Target maximum zone-centre phonon frequency without LO shift: a search among crystals of four elements

The task is to find a crystal with a maximum zone-centre phonon frequency without LO shift of 332.7 cm⁻¹, within 20.0 cm⁻¹, among 9 crystals of four elements. Calculations run one by one with SevenNet-0 in SevenNet.

For each candidate, the mean nearest-neighbour distance is already known from earlier calculations. The values are:

\begin{tabular}{lrr}
\hline
candidate & structure & mean nearest-neighbour distance (Å) \\
\hline
Sr2TaBiO6 & P4/mmm & 2.24 \\
La2FeMoPb2 & P-4m2 & 2.92 \\
YAgSeO & R3m & 2.50 \\
LiZn5O3F5 & R3m & 2.01 \\
Li2Fe2AsP & P4mm & 2.39 \\
MnFeNiPd & P4mm & 2.48 \\
Si4GeSnC4 & P3m1 & 1.97 \\
NaLaHf2O6 & Imm2 & 2.14 \\
Mg2SiGeO6 & Cc & 1.76 \\
\hline
\end{tabular}

For crystals of four elements, earlier results link mean nearest-neighbour distance and maximum zone-centre phonon frequency without LO shift. A larger mean nearest-neighbour distance mostly means a lower maximum zone-centre phonon frequency without LO shift. The next candidate is chosen on that basis. First: MnFeNiPd. Result: 303.1 cm⁻¹. That is too low. Next comes a crystal with a smaller mean nearest-neighbour distance: Li2Fe2AsP, at 2.39 Å. It gives 325.1 cm⁻¹. This is the crystal the search was for. The search ends.